The task is to pick out, among 12 crystals of space group R3m that contain oxygen, one with a Debye temperature of 565.71 K, within 10.00 K. Each candidate is calculated in turn with SevenNet-0 in SevenNet 0.13.0.

The following table gives the known mean atomic mass for every candidate.

| candidate | mean atomic mass (u) |
|---|---|
| MgAlInO4 | 33 |
| MgAlGa3CdO8 | 36 |
| BaScNbSnO6 | 49 |
| ZrHfGe2O6 | 51 |
| ZrHfSn2O6 | 60 |
| AlInCdO4 | 45 |
| MgScGaO4 | 29 |
| AlGaO3 | 29 |
| LuAlO3 | 50 |
| LiMg2Cd3O8 | 37 |
| ZrHfPb2O6 | 78 |
| Mg2Zn5CdO8 | 38 |

Earlier results for crystals of space group R3m that contain oxygen offer a useful guide: among them, a higher mean atomic mass mostly goes with a lower Debye temperature. That pattern shapes the choice of which candidate to try. First in line is MgAlInO4, with a calculated Debye temperature of 518.04 K. Being too low, the result points towards a lower mean atomic mass, so MgScGaO4 is tried next. Its mean atomic mass is 29 u, and it yields 562.43 K. That is within the tolerance, so this crystal is the one the search was looking for, found after two runs.